Tuning the lattice parameter c of SiSn (P-6m2) by share of Sn replaced by Pb

For SiSn (P-6m2), the share of Sn replaced by Pb that gives a lattice parameter c of 6.994 Å, within 0.001 Å, is sought with r2SCAN calculations in VASP. Only the settings 0, 5.56, 12.5 and 25 % are available for runs.

At 12.5 %, the result is 7.018 Å. That is too high, and one run does not show which way to go. A second run at 0 % gives 6.994 Å. This is within tolerance of the target, 6.994 Å, and the search ends after two runs.